## The refractive index of crystals that contain scandium and how to select by it

In this exercise we search among 13 crystals that contain scandium for one whose refractive index is 2.050 within 0.030. Each candidate is calculated in turn with LDA in VASP 6.6.1. For each candidate, the minimum direct gap has been calculated before, and we gather these values in the table below.

| candidate | structure | minimum direct gap (eV) |
|---|---|---|
| Ba2ScGaO4F2 | I4/mmm | 3.53 |
| ScTaO4 | P-4m2 | 2.89 |
| ScTaO4 | I-4m2 | 2.92 |
| Sc2Al3GaN6 | P3m1 | 1.77 |
| Sc2AlInN4 | P2/m | 1.39 |
| YScO3 | R3c | 4.52 |
| ScAlInN3 | P3m1 | 2.14 |
| LaScAl2O6 | R32 | 3.80 |
| ScAlO3 | R-3c | 3.97 |
| ScAlO3 | R32 | 4.46 |
| ScInO3 | R3c | 2.97 |
| YScInN3 | Imm2 | 1.40 |
| LaScAlBiO6 | R3 | 2.94 |

For crystals that contain scandium, earlier results indicate that minimum direct gap and refractive index mostly run against each other. A larger minimum direct gap tends to mean a smaller value of refractive index, and we let this steer the search.

The search opens with ScTaO4 (P-4m2), whose refractive index is 2.485. The value lies above the target, so the next candidate should have a larger minimum direct gap. We take ScAlO3 (R-3c), with 3.97 eV, and obtain 2.148. A linear estimate from the last two points places the target at a minimum direct gap of roughly 4.28 eV. We therefore take ScAlO3 (R32) (4.46 eV), the nearest of those left, and obtain 2.033. This is the crystal we were looking for, and it took three runs to find it.